Looking for the pressure that puts the maximum zone-centre phonon frequency without LO shift of PbTiO3 (cubic perovskite) at 481 cm⁻¹ to within 4 cm⁻¹, using PBE calculations in Quantum ESPRESSO 7.5. The available settings are limited to 0, 4, 8, 12 and 16 GPa, and the answer must be sought among these.

Run 1 at 0 GPa gives 462 cm⁻¹.

First run was at the edge of the available settings, and the value fell short. That leaves only settings on one side to try. Running 8 GPa next: 505 cm⁻¹.

A straight line through the last two runs hits the target at about 3.5 GPa. The nearest available setting is 4 GPa, which gives 483 cm⁻¹.

That matches 481 cm⁻¹ within the tolerance. Search finished.